We look among 9 crystals that contain hafnium for a degree of spin polarisation near the Fermi level of 88.0 % within 4.0 %, calculating one candidate after another with WC in SIESTA 5.4.2. Each structure was first relaxed with PBEsol. Known mean atomic mass of each candidate:

| candidate | structure | mean atomic mass (u) |
|---|---|---|
| KLaHfRuO6 | F-43m | 55.4 |
| Hf3Co3Si2Ge | P-6 | 93.5 |
| HfVO4 | Cmmm | 48.9 |
| HfVO4 | R-3m | 48.9 |
| HfVSe4 | Cmmm | 90.9 |
| HfTiN2 | P-6m2 | 63.6 |
| HfVS4 | Cmmm | 59.6 |
| HfMnCo | Imma | 97.5 |
| HfTiCr2N4 | P2/m | 48.3 |

Guide: for crystals that contain hafnium, earlier results show a lower degree of spin polarisation near the Fermi level mostly where the mean atomic mass is higher. The first run, for HfVSe4, gives 81.1 %. The result is too low. HfVS4, with the lower mean atomic mass of 59.6 u, follows and gives 88.0 %. This crystal is therefore the answer, found after two runs.